# Matching a target density across crystals that contain cadmium

The goal is a density of 4.74 g/cm³, within 0.07 g/cm³, among 9 crystals that contain cadmium. We calculate candidates one by one with MS2 in GPAW.

The table lists the mean atomic mass of each candidate, which is already known.

| candidate | mean atomic mass (u) |
|---|---|
| Cd2TeS (P3m1) | 96 |
| CdSe (zinc blende) | 96 |
| CdSnS2 (P-4m2) | 74 |
| Zn3Cd2HgS6 (Pm) | 68 |
| AlGaCdTe4 (I-4) | 103 |
| MgCdTe2 (P-3m1) | 98 |
| MgCdSeS (R3m) | 62 |
| CdSe (wurtzite) | 96 |
| CdTe (zinc blende) | 120 |

We choose candidates using a trend from earlier results for crystals that contain cadmium: where the mean atomic mass is higher, the density is mostly higher. For CdSe (wurtzite), the first candidate, we get 5.57 g/cm³. Since the value is too high, we try Zn3Cd2HgS6, which has a lower mean atomic mass (68 u). It gives 5.02 g/cm³. Too high, so we pick MgCdSeS, with a lower mean atomic mass of 62 u, and get 4.01 g/cm³. This search finds no match. Going by the results and the rule that guides the search, the wanted mean atomic mass lies between 62 u and 68 u. None of the candidates we have not yet tried fall in that window. The best result remains Zn3Cd2HgS6's, at 5.02 g/cm³.